Sought is the crystal among 9 crystals of three elements with an effective hole mass of 0.72 mₑ, within 0.06 mₑ. The effective hole mass is calculated one candidate at a time with PBE+D3(BJ) in CP2K. Values of band gap already calculated for the candidates are collected in the following table.

| candidate | structure | band gap (eV) |
|---|---|---|
| LiAgS | half-Heusler | 0.597 |
| Na3SbO4 | I-43m | 2.066 |
| Sn5Se2S8 | P3m1 | 0.654 |
| Si5SnC6 | P31m | 2.510 |
| Ca4Sb2O | I4/mmm | 0.817 |
| Cd6SeS5 | P-4m2 | 0.929 |
| AlCuS2 | I-42d | 1.760 |
| Li7AgO4 | P-43m | 2.488 |
| SnSeS | Cm | 0.556 |

In choosing among the candidates, use is made of the observation that, for crystals of three elements, a larger band gap mostly goes with a larger effective hole mass. First, LiAgS is calculated. Its effective hole mass is 0.30 mₑ. Since the value is too low, Ca4Sb2O is calculated next for its larger band gap of 0.817 eV. The result is 0.24 mₑ. The value for Ca4Sb2O departs from the target despite the rule of thumb, indicating that the band gap is not decisive by itself. The search proceeds. Since the value is too low, Cd6SeS5 is calculated next for its larger band gap of 0.929 eV. The result is 0.28 mₑ. The result is too low. AlCuS2, whose band gap is larger at 1.760 eV, follows and gives 0.70 mₑ. The search among the crystals ends here, since this one fulfils the condition.